### Finding the biaxial strain in the (100) plane that gives GaCuO2 (Pna2_1) a target maximum zone-centre phonon frequency without LO shift

Question: at which biaxial strain in the (100) plane does the maximum zone-centre phonon frequency without LO shift of GaCuO2 (Pna2_1) reach 686.13 cm⁻¹, within 0.40 cm⁻¹? Calculations with PBEsol in the unnamed plane-wave code answer it. Runs are available only at -1.5, -1, -0.5 and 0 %.

First run: 0 %, giving 677.80 cm⁻¹. The first run sat at an extreme setting and came out too low. That leaves settings on one side only. -1 % is next. It gives 683.79 cm⁻¹. A straight line through the last two runs reaches the target at about -1.39 %. The nearest setting available is -1.5 %. It gives 686.19 cm⁻¹. This is within the tolerance. The search ends.